Pressure required for a target volume per atom in MgIn2GeO6 (P-6m2)

Goal: a volume per atom of 11.034 Å³ for MgIn2GeO6 (P-6m2), within 0.020 Å³, set by pressure. All runs are LDA calculations in VASP. Only the following settings are available for runs: 0, 2, 4, 6 and 8 GPa.

The first run, at 0 GPa, gives 11.510 Å³.

The value is too high. Since pressure lowers the volume per atom, the next run uses 4 GPa, which gives 11.256 Å³.

A linear estimate from the last two runs puts the target at about 7.5 GPa. The run at 8 GPa, the closest setting, gives 11.032 Å³.

This is close enough to 11.034 Å³. The search is complete.